The defect formation energy of oxygen vacancies: a screening for a specified value

The question is which of 13 oxygen vacancies has a defect formation energy of 2.2 eV, within 0.2 eV. The defect formation energy is calculated for one candidate at a time with PBE in the unnamed code. The table below lists the maximum shift of a host atom of each candidate, as obtained in earlier calculations.

| candidate | crystal structure | defect | max. shift of a host atom (Å) |
|---|---|---|---|
| ScGa3O6 | Cm | O vacancy (next to 3 Ga), cell of 29 atoms | 0.37 |
| HfTi3O8 | Pm | O vacancy (site 2 of 8), cell of 23 atoms | 0.31 |
| ZnHgO2 | P3m1 | O vacancy (4-fold site), cell of 35 atoms | 0.60 |
| Ag2O3 | Fdd2 | O vacancy (3-fold site), cell of 29 atoms | 0.76 |
| Al5HO8 | P6_3mc | O vacancy (site 4 of 4), cell of 27 atoms | 0.19 |
| Ba4FeNiO8 | Pc | O vacancy (site 4 of 8), cell of 27 atoms | 0.74 |
| Li2ZnSeO | P4/mmm | O vacancy, cell of 39 atoms | 0.11 |
| SrMn2O4 | I4_1/a | O vacancy (site 2 of 2), cell of 27 atoms | 0.52 |
| Mg3Zn5O8 | Cm | O vacancy (site 4 of 6), cell of 31 atoms | 0.20 |
| Rb2SnO2 | P2_12_12_1 | O vacancy (4-fold site), cell of 39 atoms | 0.26 |
| TiO2 | Fd-3m | O vacancy, cell of 23 atoms | 0.15 |
| Na2O | antifluorite | O vacancy, cell of 47 atoms | 0.13 |
| ZrTiPb2O6 | I4mm | O vacancy (next to 1 Zr), cell of 29 atoms | 0.07 |

For oxygen vacancies, the defect formation energy is mostly lower where the maximum shift of a host atom is larger, according to earlier results. This relation informs the selection. For the O vacancy in ScGa3O6, the first candidate, the result is 4.0 eV. To bring the result down, a candidate with a larger maximum shift of a host atom is needed. The next calculation is for the O vacancy in ZnHgO2, with a maximum shift of a host atom of 0.60 Å, and gives 2.2 eV. This crystal is therefore the one sought, and the search ends here.